We sought the pressure at which the volume per atom of NaAlSi (P4/nmm) reaches 18.077 Å³, within 0.100 Å³, using LDA calculations in GPAW. The accessible settings are restricted to 0, 2, 4 and 6 GPa.

At 0 GPa, the first calculation gave 19.825 Å³. So far the result is too high. It is known that pressure lowers the volume per atom. The search therefore moves to 4 GPa. There the value is 18.394 Å³.

Since the last step moved toward the target without reaching it, we went on to 6 GPa. This gave 17.851 Å³. No available setting meets the tolerance. The results for 4 GPa and 6 GPa, two adjacent settings, lie on either side of 18.077 Å³. The better of these is 6 GPa, giving 17.851 Å³. Interpolating linearly between them, the target would be reached at about 5.2 GPa.